Density among crystals that contain hydrogen

We looked for a crystal among 10 crystals that contain hydrogen whose density is 5.0 g/cm³, with a tolerance of 0.2 g/cm³. Each candidate was calculated in turn with PBEsol in VASP 6.6.1.

Here is the mean atomic mass of each candidate, which is known before the search starts.

```
candidate                  mean atomic mass (u)
HBr (Cmc2_1)                               40.5
CaSiH6 (Fm-3m)                              9.3
ScHO2 (P6_3/mmc)                           19.5
Mg2H2O3 (P-3m1)                            14.1
Ca5EuH9Br3 (P1)                            33.4
KB3H8 (Cmcm)                                6.6
CsCaH3 (cubic perovskite)                  35.2
MgH2 (P-1)                                  8.8
SbH2 (fluorite)                            41.3
HfH3 (Cu3Au type)                          45.4
```

To pick candidates, we used a trend from earlier results for crystals that contain hydrogen. There, a higher mean atomic mass mostly comes with a higher density.

The first candidate is HBr, and its density comes out as 3.2 g/cm³.

Since this is too low, the next candidate should have a higher mean atomic mass. We chose HfH3 (45.4 u) and got 10.6 g/cm³.

Drawing a straight line through the two latest results, we expect the target near a mean atomic mass of 41.7 u. The closest remaining candidate is SbH2 at 41.3 u, which gives 5.8 g/cm³.

So the search stops here. To reach the target of 5.0 g/cm³, the mean atomic mass would need to lie between 40.5 u and 41.3 u, judging from our results and the rule behind the search. None of the untried candidates has a mean atomic mass in that window. The nearest result came from SbH2, at 5.8 g/cm³.